Which of 11 crystals that contain oxygen has a mean nearest-neighbour distance of 2.199 Å, within 0.020 Å, is determined by calculating the mean nearest-neighbour distance for one candidate at a time with LDA in SIESTA. Known values of mean atomic mass for all candidates are given in the following table.

| candidate | structure | mean atomic mass (u) |
|---|---|---|
| TiNbO4 | Cmmm | 34.13 |
| SrO2 | I4/mmm | 39.87 |
| VWMo2SO7 | Cm | 47.56 |
| PbO | rock salt | 111.60 |
| HfSiO4 | Pmma | 45.10 |
| BaHf2SnO6 | P4/mmm | 70.90 |
| Ba4SnPbO8 | Cmmm | 71.66 |
| ZnCd3O4 | P-6m2 | 58.33 |
| HfNbO4 | P2_1 | 55.90 |
| Si2GeO6 | C222 | 24.98 |
| Hf2WMoO10 | Cm | 56.91 |

Earlier results for crystals that contain oxygen show that those with a higher mean atomic mass mostly have a larger mean nearest-neighbour distance. For crystals that contain oxygen, this is used to guide the choice. Calculation of the first candidate, VWMo2SO7, yields 2.012 Å. A higher mean atomic mass is sought because the last value is too low. The candidate ZnCd3O4 (58.33 u) is taken and gives 2.149 Å. With the result too low, BaHf2SnO6 is calculated next, as its mean atomic mass of 70.90 u is higher. The value obtained is 2.210 Å. For BaHf2SnO6, the 2.210 Å obtained lies within the tolerance, so BaHf2SnO6 is taken as the answer.